Calculations with LDA in CP2K are used to locate the strain along [1-100] under uniaxial stress at which the density of GaInSe2 (R3m) equals 5.480 g/cm³ to within 0.005 g/cm³. Runs are available only at 0, +1.5, +3 and +4.5 %.

A first calculation at 0 % yields 5.516 g/cm³.

The current value is too high, and stretching a crystal usually lowers its density. This points to +1.5 % as the next setting. It gives 5.480 g/cm³.

The value falls inside the tolerance, and the search ends here.